I searched 12 films with (100) faces for an electron affinity of 2.6 eV, with a tolerance of 0.1 eV, calculating one candidate at a time with HSE06@PBE in GPAW. For the structures I used PBEsol relaxations done in advance, with a different method from the one used here. Here is the band gap for each candidate, taken from earlier calculations:

| candidate | crystal structure | film | band gap (eV) |
|---|---|---|---|
| Al2GaAs3(100) | I-4m2 | 6.0 Å | 0.9 |
| Na2MgCl4(100) | Pbam | 17.2 Å | 5.2 |
| Cd3Te2Se(100) | Imm2 | 6.8 Å | 2.2 |
| Cd2PbS3(100) | Imm2 | 8.4 Å | 2.5 |
| NaLiAl2Se4(100) | C222_1 | 9.1 Å | 2.0 |
| CsInSe3(100) | P2_1/c | 8.0 Å | 2.8 |
| SrHfO3(100) | I4/mcm | 5.7 Å | 5.1 |
| Cd2HgSe2S(100) | Imm2 | 4.3 Å | 2.4 |
| MgZnGe3O8(100) | – | 10 Å, Zn at the surface | 5.0 |
| CsSrBr3(100) | Pnma | 12.6 Å | 5.3 |
| Zn2CdSeS2(100) | Imm2 | 7.9 Å | 2.9 |
| Al2B3N5(100) | C2 | 9.4 Å | 4.9 |

Earlier results for films with (100) faces suggest that the electron affinity is mostly smaller when the band gap is larger. That guided my choice. I began with NaLiAl2Se4(100). Its electron affinity comes out at 3.2 eV. With the value too high, the next candidate is Zn2CdSeS2(100), with a larger band gap (2.9 eV). It yields 3.6 eV. That result for Zn2CdSeS2(100) goes against the trend, so the band gap alone doesn't decide it. I continued from this point. Since the value is too high, the next choice is MgZnGe3O8(100), whose band gap is larger at 5.0 eV. The result is 3.3 eV. This is too high, so a crystal with a larger band gap is next: Na2MgCl4(100), with 5.2 eV. It gives 2.5 eV. So Na2MgCl4(100), at 2.5 eV, meets the target of 2.6 eV after four runs.